Calculations with r2SCAN in VASP determine at which biaxial strain in the (001) plane the mean nearest-neighbour distance of CoF2 (P4_2/mnm) reaches 1.9543 Å within 0.0040 Å. The accessible settings are limited to -3.6, -2.4, -1.2 and 0 %.

The calculation at -1.2 % comes first and gives 1.9820 Å. -2.4 % is chosen next because the value is too high and stretching a crystal usually moves its atoms apart. It gives 1.9641 Å. A straight line through the last two runs reaches the target at about -3.1 %. The nearest available setting, -3.6 %, gives 1.9461 Å. Neither -3.6 % nor -2.4 %, which are neighbours among the available settings, gives a result within tolerance, although the target 1.9543 Å lies between their results. Of the two, -3.6 % is closer, with 1.9461 Å. A linear estimate places the target at about -3.1 %.